Our target is a minimum direct gap of 1.641 eV, within 0.080 eV, among 12 crystals that contain germanium. Candidates are calculated one at a time with GLLB-SC in GPAW 26.7.0. We used structures that had previously been relaxed with rev-vdW-DF2.

Below, the candidates are listed together with their known mean atomic mass.

| candidate | structure | mean atomic mass (u) |
|---|---|---|
| GeTe | Cmcm | 100.1 |
| GeF2 | P2_12_12_1 | 36.9 |
| Ge2BiSb3Te8 | Pm | 124.3 |
| GeSnS2 | Pmc2_1 | 63.9 |
| GeSnPI | Pmn2_1 | 87.3 |
| Ge2Sb2Se5 | P-3m1 | 87.1 |
| CdGeSn2O4 | Cm | 60.8 |
| GeC | P6_3/mmc | 42.3 |
| Ge3SnSe3S | Pm | 75.7 |
| GeBi3SbS7 | P3m1 | 87.1 |
| Ge2NF | Pmn2_1 | 44.6 |
| Ge2PBr | Pmn2_1 | 64.0 |

In earlier results for crystals that contain germanium, candidates with a higher mean atomic mass mostly had a smaller minimum direct gap, so we let the mean atomic mass steer the search. We begin with Ge2BiSb3Te8, whose minimum direct gap comes out at 0.466 eV. The value lies below the target, so we move to GeSnPI, whose lower mean atomic mass of 87.3 u should help. It gives 1.635 eV. This is within the tolerance of the target value, so this crystal is the one we were looking for, found after two runs.